## Dependence of the ionisation energy of MgGeN2 (P3m1) on thickness of a film with (11-20) faces

At which thickness of a film with (11-20) faces does the ionisation energy of MgGeN2 (P3m1) come to 4.856 eV, within 0.020 eV? The question is addressed by calculations with PBEsol, carried out in Quantum ESPRESSO 7.5. Runs can be carried out at 4.8, 6.4, 8 and 9.6 Å, and at no other settings.

Starting at 8 Å, the calculation returns 4.954 eV.

Because the value exceeds the target and one run gives no direction, the next calculation is made at 4.8 Å, with the result 5.263 eV.

The last step went the wrong way, so the next run is made on the other side, at 9.6 Å. The result is 4.867 eV.

In total three runs were needed, as this result falls within the tolerance.